We search 16 crystals that contain nitrogen for a minimum direct gap of 4.27 eV, within 0.10 eV, calculating one candidate at a time with G0W0@PBEsol in VASP. The structures used here had first been relaxed with PBE. Below, the mean atomic mass is listed for each candidate. These values are already known.

```
candidate    structure  mean atomic mass (u)
GaAl3N4           P3m1                 25.84
ScAl3N4           Pmm2                 22.74
GaN        zinc blende                 41.87
Sc3InN4          P-43m                 38.21
InAlN2            P3m1                 42.45
ScAl3N4           P3m1                 22.74
InAlN2           P-4m2                 42.45
YScGa4N6            Cm                 41.40
InBN2             P3m1                 38.41
ScAlN2             R3m                 24.99
Ga2InB3N6         P3m1                 30.89
Ga3InN4           P3m1                 47.50
ZnSiN2             R3m                 30.37
Mg4ZrN4          P-43m                 27.16
Ca2NF            P-3m1                 28.29
Y3Sc2InN6         P3m1                 46.29
```

Among crystals that contain nitrogen, a higher mean atomic mass has mostly gone with a smaller minimum direct gap in earlier results, and the search uses this. Starting with Ca2NF, we obtain a minimum direct gap of 2.50 eV. To raise the result, we choose ScAl3N4 (Pmm2), whose mean atomic mass of 22.74 u is lower. The calculation gives 4.27 eV. This result lies within the tolerance, which identifies the crystal being searched for.